**In-plane stress of CuScO2 (P6_3/mmc) as a function of biaxial strain in the (10-10) plane**

Exercise: at which biaxial strain in the (10-10) plane does the in-plane stress of CuScO2 (P6_3/mmc) reach -3.865 GPa, within 0.800 GPa? We answer this with PBEsol calculations in the unnamed code. Consider only -2.4, -1.2, +1.2 and +2.4 %, since runs at any other setting are not possible here.

At +1.2 %, the calculation yields 3.905 GPa. With the value too high, the next setting is chosen on the side indicated by the fact that more stretching needs more tensile stress. This is -2.4 %, and the result is -8.777 GPa. A linear estimate based on the last two runs gives about -1.0 %. At -1.2 %, the nearest available setting, the result is -4.229 GPa. Since this agrees with the target -3.865 GPa within the tolerance, the search stops here.